On the choice of biaxial strain in the (110) plane that gives Si (diamond) a desired in-plane stress

For Si (diamond), the aim is to find the biaxial strain in the (110) plane at which the in-plane stress comes to 2.590 GPa within 0.300 GPa. Calculations with PBEsol, carried out in VASP 6.6.1, settle the matter. It should be kept in mind that the available settings are restricted to -1.6, -0.8, +0.8 and +1.6 %, and no calculation can be performed between or beyond them.

At +0.8 %, the starting point, the result is 1.626 GPa. It is known that more stretching needs more tensile stress. With the current value too low, this fixes the side on which the search must continue, and the run with +1.6 % returned 3.195 GPa. With +0.8 % and +1.6 % adjacent among the available settings and their results lying on opposite sides of 2.590 GPa, no setting remains that could satisfy the tolerance. The nearest result, 3.195 GPa, comes from +1.6 %. A linear estimate between the two suggests that the target would be met at about +1.29 %.